Selection of a crystal with a required elastic constant C33 from crystals that contain bismuth

From a set of 11 crystals that contain bismuth, a crystal with an elastic constant C33 of 332 GPa (tolerance 8 GPa) is sought. The calculations are carried out with r2SCAN in the unnamed plane-wave code, for one candidate at a time.

The following table lists the mean nearest-neighbour distance of the candidates, taken from previous calculations.

| candidate | mean nearest-neighbour distance (Å) |
|---|---|
| NaBiO3 (R3c) | 2.129 |
| LiIn2BiS2 (I-4m2) | 2.558 |
| Na3BiO4 (I-42m) | 2.115 |
| LiBiTe2 (R-3m) | 3.084 |
| Al3BiO6 (R3) | 1.920 |
| Ca4BiPO (I4mm) | 2.594 |
| Ga3BiAs2 (I-4m2) | 2.525 |
| Na6BiSb (P-6m2) | 3.130 |
| Al2BiAs (P-4m2) | 2.564 |
| Ca2ScBiO6 (R-3) | 2.134 |
| ScAlBi2O6 (P-6m2) | 2.046 |

Earlier results for crystals that contain bismuth show that those with a larger mean nearest-neighbour distance mostly have a lower elastic constant C33. This trend guides the choice of the next candidate. For the first candidate, ScAlBi2O6, the calculation yields 236 GPa. Too low. The search turns to Al3BiO6, whose mean nearest-neighbour distance of 1.920 Å is smaller, and finds 336 GPa. The deviation from the target is within the tolerance, which identifies this crystal as the one sought.